# Determination of the share of Si replaced by C at which Si (diamond) reaches a target Debye temperature

Objective: find the share of Si replaced by C at which the Debye temperature of Si (diamond) reaches 617.22 K within 20.00 K. Each run is a PBEsol calculation in VASP 6.6.1. Runs are available only at the following settings: 0, 12.5, 50, 75 and 100 %.

The initial calculation at 75 % yields 1455.06 K.

The value is too high, and the direction of change is not yet known. A second run at 50 % gives 1146.94 K.

A straight line through the last two runs reaches the target at about 7 %. The nearest available setting is 12.5 %, which gives 674.45 K.

The last step went in the right direction but not far enough. The next run is at 0 %, further on, and gives 625.02 K.

The result agrees with the target of 617.22 K within the tolerance. The search is complete after four runs.